This search looks for the biaxial strain in the (10-10) plane at which the band gap of GaAlN2 (P3m1) comes to 3.737 eV, within 0.010 eV. Each run uses HSE06@PBE in GPAW. Relaxation of the structures was done earlier, with PBEsol. Only the values 0, +0.5, +1 and +1.5 % can be sampled in the calculations.

The search begins at 0 %, which gives 3.925 eV. Run one used the outermost setting, and the value came out too high. The remaining settings are all on one side. The search moved to +1 %. This run gave 3.733 eV. The value is within the tolerance. No further runs are needed. The search took two runs.